Exercise: find the share of Mg replaced by In for which the lattice parameter b of Mg3ZnO4 (Pmmm) equals 4.35 Å to within 0.01 Å. We use PET-MAD-S 1.6, as implemented in UPET 0.3.1. The allowed settings are 0, 4.17, 8.33 and 16.67 %, and no others.

At 4.17 %, the calculation gives 4.24 Å. The result is below the target. To learn which way the value moves, we run at 0 %. This gives 4.22 Å. We moved away from the target. The next setting, 16.67 %, lies on the other side. There we get 4.35 Å. This is within the tolerance. The search ends here.

Here are all the runs in a single table. The rows follow the sequence of the work.

```
share replaced (%)  b (Å)
4.17                 4.24
0                    4.22
16.67                4.35
```